The aim here is to find, among 12 crystals that contain sulfur, one with a maximum zone-centre phonon frequency without LO shift of 194.68 cm⁻¹ to within 10.00 cm⁻¹. Each candidate is calculated in turn using PBEsol in GPAW. For guidance, the table below gives the known mean atomic mass of every candidate.

| candidate | mean atomic mass (u) |
|---|---|
| BeCd2Te2S (I-4m2) | 87 |
| CdPb2Te2S (P-3m1) | 136 |
| Ge4SeS3 (Pm-3m) | 58 |
| Li6SeS2 (I4/mmm) | 21 |
| AlCdPS (R3m) | 51 |
| Cd2TeS (P3m1) | 96 |
| Cd4TeSeS2 (P3m1) | 90 |
| ZnCdHgS3 (P3m1) | 79 |
| Li6HS2I (C2) | 23 |
| CdSnSeS (R3m) | 86 |
| LiAgS2 (Pnnm) | 45 |
| In4SeS3 (Pm) | 79 |

Earlier work on crystals that contain sulfur suggests a helpful rule for them: where the mean atomic mass is higher, the maximum zone-centre phonon frequency without LO shift is mostly lower. This guides the choice. The first candidate is BeCd2Te2S, with a maximum zone-centre phonon frequency without LO shift of 460.12 cm⁻¹. Since the result is above the target, the next candidate should have a higher mean atomic mass. We pick CdPb2Te2S (136 u), which gives 186.03 cm⁻¹. That makes it the crystal the search was after, and it ends after two runs.